### Screening crystals that contain nickel by shear modulus

Here I try to find, out of 15 crystals that contain nickel, one whose shear modulus is 37 GPa within 2 GPa. Each candidate is calculated separately with PET-OMat-S in UPET 0.3.1. From earlier calculations, I already have the volume per atom for every candidate:

```
candidate	structure	volume per atom (Å³)
YGa2Ni2C	I4/mmm	15.252
Mn2Fe3Ni3	Pmm2	11.073
TaAlCoNi	P4mm	13.005
TiNiWMo	F-43m	14.718
Ba2FeNiO6	P4/mmm	13.165
Ca2NiMoO6	Fm-3m	11.976
Ni3IrSi2	P-3m1	11.626
Al4CoNiPt2	Amm2	13.424
NiRuSi4	P4/nmm	14.291
CoNi5Si2Ge	Amm2	11.294
MnFe4Ni2	R-3m	11.360
Hf2NiRuSi2	R-3m	17.418
NiAg2Sn	Pm	17.277
CoNiPd2Pt2	P2_1/m	14.040
In2Ni2Pd	P3m1	16.934
```

I chose candidates with this in mind: among crystals that contain nickel, earlier results show that the shear modulus is mostly lower where the volume per atom is larger.

I start with CoNi5Si2Ge, whose shear modulus comes out at 77 GPa. The result is too high. I move to a larger volume per atom and try YGa2Ni2C (15.252 Å³), which gives 36 GPa. So this crystal is the one I was looking for, found after two runs.